# Al2Ga2AsP3 (Fmm2): adjusting strain along [010] under uniaxial stress to obtain a required mean nearest-neighbour distance

This brief records a search for the strain along [010] under uniaxial stress that brings the mean nearest-neighbour distance of Al2Ga2AsP3 (Fmm2) to 2.4031 Å, to within 0.0005 Å, using GFN1-xTB as implemented in tblite. The admissible settings are limited to -1, 0, +1 and +2 %.

The first run, at +2 %, gives 2.4084 Å. At this stage the result is too high. It is known that stretching a crystal usually moves its atoms apart. The search therefore moves to +1 %, where the value is 2.4065 Å.

From the last two runs, a linear estimate puts the target at approximately −0.8 %. The nearest setting that can be used is −1 %, which gives 2.3981 Å. A straight line through the last two runs reaches the target at about +0.2 %. The nearest available setting, 0 %, gives 2.4028 Å. This meets the target within the tolerance. The search concludes after four runs.

The table below lists all runs described above, in the order in which they were carried out.

```
strain (%)  mean nearest-neighbour distance (Å)
2                                        2.4084
1                                        2.4065
−1                                       2.3981
0                                        2.4028
```